### Target longitudinal speed of sound in crystals that contain phosphorus

Which of 10 crystals that contain phosphorus has a longitudinal speed of sound of 6.327 km/s, within 0.090 km/s? We calculate the longitudinal speed of sound for one candidate at a time with MACE-MPA-0+D3(BJ) in MACE 0.3.16.

Below is the mean nearest-neighbour distance for each candidate. These values come from earlier calculations.

```
candidate,mean nearest-neighbour distance (Å)
MgSiP2O8 (Amm2),1.59
Hg2GeSnAsP3 (P1),2.42
Al2Ga4Sb3P3 (Pmm2),2.45
Al5InP6 (P31m),2.37
GaP3O9 (Cc),1.55
Li2TaPO6 (R3),1.81
GaIn3P4 (Amm2),2.47
Zn4Sn4SbP7 (P1),2.42
AlIn2AsP2 (P3m1),2.49
CaAgPO4 (Cmcm),1.78
```

In earlier results for crystals that contain phosphorus, the mean nearest-neighbour distance and the longitudinal speed of sound mostly move in opposite directions. A larger mean nearest-neighbour distance points to a lower longitudinal speed of sound. This guides the search.

The search begins with Zn4Sn4SbP7, which gives 4.916 km/s. This falls short. The next candidate, Li2TaPO6, has a smaller mean nearest-neighbour distance of 1.81 Å. Its result is 5.445 km/s. Too low. We pick a candidate with a smaller mean nearest-neighbour distance, GaP3O9 (1.55 Å). The result is 6.351 km/s. This crystal is the match. The search took three runs.